Calculations with LDA in SIESTA were used to find at which share of As replaced by Te the density of states near the Fermi level of WMoAs2P2 (Cm) came to 0.290 states/eV per atom, within 0.005 states/eV per atom. Before these calculations, all structures had been relaxed using r2SCAN. The available settings were limited to 0, 8.33, 12.5 and 25 %, and no runs were made at other values.

Starting at 8.33 %, the calculation returned 0.266 states/eV per atom. The result was too low, and by itself it could not show the direction to take. A run at 0 % followed and gave 0.239 states/eV per atom. The straight line through the two most recent results crossed the target near 15.7 %. At 12.5 %, the nearest available setting, the result was 0.287 states/eV per atom. This lay within the tolerance, and no further settings were tried.